Which of 12 platinum-doped crystals has a change in volume per atom of 1.38 %, within 0.08 %? We calculate the change in volume per atom for one candidate at a time, with PBEsol in VASP. For each candidate, the distance to the site's neighbours comes from earlier calculations. They are listed here.

| candidate | crystal structure | defect | mean distance to neighbours (Å) |
|---|---|---|---|
| YNiC2 | Amm2 | Pt-doped, cell of 32 atoms | 2.0563 |
| CuRh2Se4 | spinel | Pt-doped, cell of 28 atoms | 2.4992 |
| ZrFe2 | cubic Laves | Pt-doped, cell of 24 atoms | 2.5437 |
| RuSb2 | Pnnm | Pt-doped, cell of 24 atoms | 2.6738 |
| AlCoCu2 | P4mm | Pt-doped, cell of 32 atoms | 2.6679 |
| CaNi4Si2Pb | P-6m2 | Pt-doped, cell of 32 atoms | 2.5706 |
| MnCo2Si | Heusler | Pt-doped, cell of 32 atoms | 2.5097 |
| PbTiO3 | P4mm | Pt-doped, cell of 30 atoms | 2.4355 |
| Zr2CuAgSi4 | P-4m2 | Pt-doped, cell of 32 atoms | 2.5455 |
| VIr | P4/mmm | Pt-doped, cell of 32 atoms | 2.6926 |
| LaNi2Ge2 | I4/mmm | Pt-doped, cell of 25 atoms | 2.5016 |
| NiTe2 | CdI2 type | Pt-doped, cell of 27 atoms | 2.6589 |

For platinum-doped crystals, earlier results point one way. When the distance to the site's neighbours is larger, the change in volume per atom is mostly smaller. That helps decide which candidate to try.

First up is Pt-doped RuSb2, with a change in volume per atom of 1.25 %.

That falls short. Next is Pt-doped NiTe2, whose distance to the site's neighbours is smaller at 2.6589 Å. The calculation yields 1.39 %.

So the search has found its crystal. It took two runs.